Control of the change in volume per atom of CuBiSeO (P4/nmm) by the pressure

Calculations with LDA in CP2K locate the pressure at which the change in volume per atom of CuBiSeO (P4/nmm) comes to −6.8 %, accepting a deviation of 0.3 %. We compute this quantity only at 2.5, 5, 7.5 and 10 GPa.

At 5 GPa, the calculation yields −4.8 %. Being too high, this result needs a second run to indicate the direction. At 2.5 GPa, we obtain −2.6 %. A straight line through the last two runs reaches the target at about 7.3 GPa. The nearest available setting, 7.5 GPa, gives −6.8 %. The result meets the tolerance, and no further runs are needed.